Among 14 crystals of space group I4_1/amd, I searched for one whose Debye temperature equals 465.6 K to within 10.0 K, using PBEsol calculations in the unnamed plane-wave code, one candidate at a time.

Earlier calculations provide the volume per atom for each candidate, as listed in the following table.

| candidate | volume per atom (Å³) |
|---|---|
| TaBO4 | 8.830 |
| HfTiC2 | 11.120 |
| HfNbC2 | 11.566 |
| ZrTiC2 | 11.382 |
| HfSiS4 | 20.455 |
| MoB | 10.158 |
| TiNbC2 | 10.479 |
| NbO2 | 11.641 |
| TaGaO4 | 11.017 |
| WB | 10.257 |
| TaAlO4 | 10.572 |
| CaHfN2 | 12.628 |
| Si | 15.014 |
| ThSiO4 | 13.347 |

In earlier results for crystals of space group I4_1/amd, the ones whose volume per atom is larger mostly have a Debye temperature that is lower. This trend, which I apply only within crystals of space group I4_1/amd, guided the choice. For the first candidate, ThSiO4, the calculation gives 420.8 K. To raise the result, I turned to CaHfN2, which has a smaller volume per atom of 12.628 Å³. Its result is 472.3 K. This crystal is therefore the one I was looking for.